One of 9 crystals of three elements with a maximum zone-centre phonon frequency without LO shift of 342 cm⁻¹, within a tolerance of 10 cm⁻¹, is sought. The candidates are calculated in turn with rVV10, using the unnamed code.

The table below lists the volume per atom of the candidates, as obtained in earlier calculations.

| candidate | structure | volume per atom (Å³) |
|---|---|---|
| W2Te3Se | P3m1 | 25.216 |
| PdSeS | Pca2_1 | 21.337 |
| ZrTiS6 | Pm | 20.303 |
| MoSn4S10 | P-3m1 | 22.561 |
| Bi2Sb2S3 | R-3m | 28.494 |
| SnSb2Te4 | R-3m | 34.070 |
| PdSeS | P2_1/c | 21.287 |
| Pb2SeO | P-4m2 | 24.951 |
| Pb3I5Br | P3m1 | 41.743 |

For crystals of three elements, a larger volume per atom has mostly been found to go with a lower maximum zone-centre phonon frequency without LO shift in earlier results, and the choice of the next candidate is guided accordingly.

As the first candidate, W2Te3Se is taken. Its maximum zone-centre phonon frequency without LO shift comes out as 258 cm⁻¹. The value is too low. The next candidate is therefore ZrTiS6, whose volume per atom is smaller, at 20.303 Å³, and for which 534 cm⁻¹ is obtained. A linear estimate from the last two results puts the target at a volume per atom of about 23.721 Å³. The closest remaining candidate is MoSn4S10 (22.561 Å³), for which 346 cm⁻¹ is obtained. With this, the crystal that was sought has been found.